This section determines the pressure for which KTaSO2 (P4/mmm) has a lattice parameter c of 4.71 Å, with a tolerance of 0.01 Å. The calculations were done with ABINIT at the PBE level. Calculations are available only at the following settings: 0, 5, 10, 15 and 20 GPa.

At 0 GPa, the calculated value is 4.95 Å. The current result is too high. Since pressure usually shortens the lattice parameters, the next run uses 5 GPa, on the side this indicates. It gives 4.87 Å. A straight line through the last two runs reaches the target at about 15.0 GPa. The nearest available setting is 15 GPa, which gives 4.75 Å. The linear estimate is 18.3 GPa. The next run is therefore at 20 GPa, and it gives 4.71 Å. This meets the target of 4.71 Å within the tolerance, and the search stops here.

The following table lists all runs in chronological order.

| pressure (GPa) | c (Å) |
|---|---|
| 0 | 4.95 |
| 5 | 4.87 |
| 15 | 4.75 |
| 20 | 4.71 |